Screening crystals of space group I-4m2 for a prescribed formation energy

This search goes through 10 crystals of space group I-4m2 to find a formation energy of -0.3947 eV/atom within 0.0300 eV/atom. The calculations use PBEsol in the unnamed code, one candidate at a time. The table below gives the volume per atom of each candidate. All values come from earlier calculations.

```
candidate	volume per atom (Å³)
TiSi4C5	10.84
SrZnAu5	19.06
TaSbO4	14.94
GaIn2As2N	21.58
Cd5TeSe4	29.27
Ga2InSb3	30.52
CoRuB2	8.63
GeBiSbTe4	31.75
GaIn2Sb2P	29.36
HfTaNb2C4	11.26
```

Earlier results are available for crystals of space group I-4m2. They show that the formation energy mostly rises with the volume per atom, so a larger volume per atom points to a higher formation energy. This guides the selection. Starting with GaIn2As2N, the result is -0.0338 eV/atom. This result is too high, so the next candidate should have a smaller volume per atom. It is TaSbO4, with a volume per atom of 14.94 Å³, and gives -2.1137 eV/atom. Drawing a straight line through the last two results gives a volume per atom near 20.43 Å³. SrZnAu5, with a volume per atom of 19.06 Å³, is the nearest candidate left and yields -0.4097 eV/atom. This crystal is the one that was sought. Its value matches the target of -0.3947 eV/atom within the tolerance.